# Screening films that contain sodium by ionisation energy

We look for an ionisation energy of 6.74 eV, within 0.10 eV, among 12 films that contain sodium. One crystal is calculated at a time. The method is PBEsol, and the program is Quantum ESPRESSO.

Earlier calculations give the band gap for every candidate. They are listed here.

```
candidate	crystal structure	film	band gap (eV)
Na2ZnGeO4(010)	C222_1	7.7 Å	2.389
Na4TlBrCl4(11-20)	R-3m	6.1 Å	2.765
BaNaP(10-10)	P-62m	6.8 Å	0.545
NaPN2(110)	I-42d	10.5 Å	2.944
NaS(10-10)	P-62m	17.6 Å	0.231
Na3VO4(100)	I-42m	12.5 Å	2.496
NaBr(110)	rock salt	4.2 Å	3.951
NaBH4(001)	P4_2/nmc	14.5 Å	5.823
NaF(001)	rock salt	6.9 Å	5.656
K4NaCl5(001)	I4/m	6.1 Å	4.973
Na2LiN3O6(010)	Imm2	15.4 Å	2.140
NaLiH4N2(010)	Fdd2	10.5 Å	2.324
```

Among films that contain sodium, a larger band gap usually goes with a higher ionisation energy. The search uses this to pick the next candidate. The first crystal tried is Na3VO4(100), with an ionisation energy of 5.41 eV. The result is below the target. The next candidate should have a larger band gap. That is NaBr(110), at 3.951 eV, which gives 6.20 eV. A straight line through the last two results puts the target at a band gap of about 4.946 eV. Of the crystals left, K4NaCl5(001) comes nearest, with 4.973 eV. It gives 6.27 eV. This lies below the target. Next is NaF(001), whose band gap is larger, at 5.656 eV. Its result is 6.80 eV. The result is within the tolerance of the target. This crystal is the answer, found after four runs.